Strain along [100] under uniaxial stress as a control on the density of Al2CuAg (P4mm)

We sought the strain along [100] under uniaxial stress at which the density of Al2CuAg (P4mm) reached 6.151 g/cm³ to within 0.006 g/cm³, using PET-OMat-S calculations in UPET. The available runs covered -3, -1.5, 0, +1.5 and +3 % and no other settings.

Starting at -1.5 %, we obtained 6.121 g/cm³.

So far the value had been too low. As stretching a crystal usually lowers its density, the search continued at -3 %, where the result was 6.154 g/cm³.

This was within the tolerance, and the search ended after two runs.

Between the runs, interpolation gave about -2.86 % for exactly 6.151 g/cm³.